## Search for a prescribed longitudinal speed of sound among crystals of space group C2/c

Using VASP with PBEsol, we screen 8 crystals of space group C2/c one by one for a longitudinal speed of sound of 4.840 km/s within 0.080 km/s. Each candidate's mean nearest-neighbour distance, taken from earlier calculations, is listed in the table.

| candidate | mean nearest-neighbour distance (Å) |
|---|---|
| NaLiNb2O6 | 1.96 |
| LaNbO4 | 1.97 |
| MgSe2O5 | 1.76 |
| AlInS2 | 2.43 |
| PdAs2 | 2.43 |
| AlInSe2 | 2.59 |
| NiAs2 | 2.28 |
| PtAs2 | 2.42 |

The choice is guided by earlier results for crystals of space group C2/c: those with a larger mean nearest-neighbour distance mostly have a lower longitudinal speed of sound.

1. For LaNbO4, the first candidate, the longitudinal speed of sound is 5.786 km/s.
2. To lower the result, the next candidate has a larger mean nearest-neighbour distance: PtAs2 at 2.42 Å, yielding 4.223 km/s.
3. The linear estimate is a mean nearest-neighbour distance of about 2.24 Å. NiAs2, whose mean nearest-neighbour distance is 2.28 Å, comes nearest and gives 4.835 km/s.

This crystal meets the target of 4.840 km/s, ending the search after three runs.